### Control of density in Ni2PdRuGe4 (Pm) by biaxial strain in the (001) plane

We determine the biaxial strain in the (001) plane at which the density of Ni2PdRuGe4 (Pm) reaches 8.770 g/cm³ to within 0.006 g/cm³, using r2SCAN calculations in VASP 6.6.1. Runs are available exclusively at 0, +0.5, +1 and +1.5 %, and no intermediate settings were examined.

At 0 %, the first run returns 8.858 g/cm³.

The present value is too high. Because stretching a crystal usually lowers its density, the appropriate next setting is +0.5 %, and this yields 8.814 g/cm³.

From a linear estimate through the last two points, the target should lie at roughly +1.00 %. At +1 %, the closest available setting, we obtain 8.772 g/cm³.

At +1 %, the value of 8.772 g/cm³ lies within tolerance, concluding the search after three runs.

The table below collects every run reported here, in the sequence in which it was performed.

```json
[
  {"strain (%)": 0, "density (g/cm³)": 8.858},
  {"strain (%)": 0.5, "density (g/cm³)": 8.814},
  {"strain (%)": 1, "density (g/cm³)": 8.772}
]
```